Using PBE in the unnamed plane-wave code, we calculated the surface energy for one candidate at a time in order to find which of 11 films with (11-20) faces that contain silicon reaches 1.968 J/m² within 0.060 J/m².

The mean nearest-neighbour distance of each candidate, as obtained in earlier calculations, appears in the table below.

```
candidate          crystal structure    film  mean nearest-neighbour distance (Å)
Si3Sn2Pb3(11-20)                P3m1   6.6 Å                                 2.69
Si3Ge2SnC2(11-20)               P3m1   7.3 Å                                 2.02
NbSiC2(11-20)                   P3m1   6.4 Å                                 1.90
SiGe2Pb(11-20)                   R3m  10.6 Å                                 2.51
ZnSiSb2(11-20)                   R3m  10.7 Å                                 2.58
Al4SiC2(11-20)                  R-3m   3.6 Å                                 2.00
SiSnC2(11-20)                 P6_3mc   8.4 Å                                 1.92
WSiC2(11-20)                  P6_3mc   4.7 Å                                 1.88
CaSi2(11-20)                    R-3m   7.8 Å                                 2.53
YNbBe2Si2(11-20)               P-3m1   3.7 Å                                 2.36
Si3SnC2(11-20)                  P3m1   3.5 Å                                 1.92
```

Earlier data for films with (11-20) faces that contain silicon suggest that the mean nearest-neighbour distance and the surface energy vary in opposite directions: where the mean nearest-neighbour distance is larger, the surface energy is mostly lower. The choice of candidates followed this pattern. Si3Ge2SnC2(11-20) was calculated first, with a surface energy of 0.724 J/m². To raise the value, a candidate with a smaller mean nearest-neighbour distance was selected. WSiC2(11-20), with 1.88 Å, gave 1.968 J/m². This crystal thus satisfies the target of 1.968 J/m² and concludes the search.